Candidate selection for a required volume per atom among crystals of space group Pmmm

This memo sets out a search among 15 crystals of space group Pmmm for a volume per atom of 53.00 Å³ within 2.00 Å³, calculating one candidate at a time with PBE in VASP 6.6.1.

Known values of mean atomic mass for the candidates are as follows.

| candidate | mean atomic mass (u) |
|---|---|
| Cd2I3 | 121 |
| BAs2 | 54 |
| InCd3O | 94 |
| SnCl | 77 |
| GaAs | 72 |
| I | 127 |
| Rb | 85 |
| PdPtSe2 | 115 |
| GaP | 50 |
| Zr2H3 | 37 |
| GaN | 42 |
| Hf2C5 | 60 |
| LiTmH4 | 30 |
| Se | 79 |
| Hf2H3 | 72 |

In crystals of space group Pmmm, earlier calculations show the volume per atom tending to be larger when the mean atomic mass is higher. Candidates are chosen with this in mind.

First candidate: BAs2, giving a volume per atom of 15.79 Å³.

Next comes PdPtSe2, chosen for its higher mean atomic mass of 115 u because the last result was too low, and it yields 22.40 Å³.

The value falls short of the target. We therefore moved to I, whose mean atomic mass is higher at 127 u, and obtained 55.79 Å³.

The straight line through the two latest results meets the target at a mean atomic mass of about 126 u. Among the remaining crystals Cd2I3, with 121 u, is closest, and its result is 54.39 Å³.

This crystal meets the requirement, and no further candidates need checking.